# A screen of crystals that contain nitrogen by minimum direct gap

The question here is which of 12 crystals that contain nitrogen reaches a minimum direct gap of 2.249 eV, within 0.100 eV. Candidates are calculated one after the other with PBEsol, using FLEUR MaX-R8.1. The following table shows the mean atomic mass of all candidates, known in advance.

| candidate | structure | mean atomic mass (u) |
|---|---|---|
| YSc4InN6 | C2/m | 39.0 |
| ScInN2 | R3m | 46.9 |
| Ca2ZnN2 | I4/mmm | 34.7 |
| YScInN3 | Imm2 | 48.5 |
| Ba2ZnN2 | I4/mmm | 73.6 |
| YInN2 | C2/m | 57.9 |
| ZnGeN2 | Pna2_1 | 41.5 |
| AlN | P6_3/mmc | 20.5 |
| ScGaInN3 | P3m1 | 45.3 |
| InBN2 | R3m | 38.4 |
| AlB5N6 | P3m1 | 13.8 |
| Sc2InN3 | I4/mmm | 41.1 |

Within crystals that contain nitrogen, previous results show an opposite trend between the two properties: as the mean atomic mass increases, the minimum direct gap mostly decreases. The next candidate is chosen with this in mind. For the first candidate, AlB5N6, the calculation gives 4.484 eV. That is above the target. The next candidate therefore has a higher mean atomic mass: Sc2InN3, at 41.1 u, which gives 0.481 eV. A linear estimate from the last two results places the target near a mean atomic mass of 29.0 u. The closest remaining candidate is Ca2ZnN2, at 34.7 u. It gives 1.024 eV. By a linear estimate from the last two results, the target corresponds to a mean atomic mass near 20.3 u. The closest remaining candidate is AlN (20.5 u), which yields 3.307 eV. This search did not find a matching crystal in four runs. Its results, read together with the search rule, place the wanted mean atomic mass between 20.5 u and 34.7 u. No untried candidate has a mean atomic mass within those bounds. The closest value obtained was 3.307 eV, for AlN.